**Dependence of the lattice parameter a of CdS (zinc blende) on share of S replaced by Se**

For CdS (zinc blende), we seek the share of S replaced by Se at which the lattice parameter a comes to 6.05 Å within 0.01 Å, using SCAN calculations in VASP 6.6.1. Calculations are available only at 0, 25, 50, 75 and 100 %, so the answer must be chosen from these settings.

The search begins at 50 % with a value of 5.99 Å. The value is below the target. As a single point gives no direction, the next run is at 0 %, which yields 5.86 Å.

A linear estimate places the target at about 73 %. At 75 %, the nearest available setting, the result is 6.06 Å. This agrees with the target of 6.05 Å within the tolerance, so the search ends after three runs.